# Finding the share of Zn replaced by Mg that gives Zn2GeSnN4 (Pc) a set density

The task was to find the share of Zn replaced by Mg that brought the density of Zn2GeSnN4 (Pc) to 5.715 g/cm³, within 0.070 g/cm³. Calculations were done with PET-OMat-S in UPET. The search was limited to the settings for which runs were possible, namely 0, 25, 50, 75 and 100 %.

The first run, at 0 %, gave 6.115 g/cm³. Because the first run, at an extreme setting, already gave a value that was too high, the search could only move in one direction. 50 % came next and gave 5.373 g/cm³. From a straight line through the last two points, the target lay at about 27 %. The run at 25 %, the nearest setting, gave 5.739 g/cm³. That result lay close enough to the target of 5.715 g/cm³, so no further runs were made.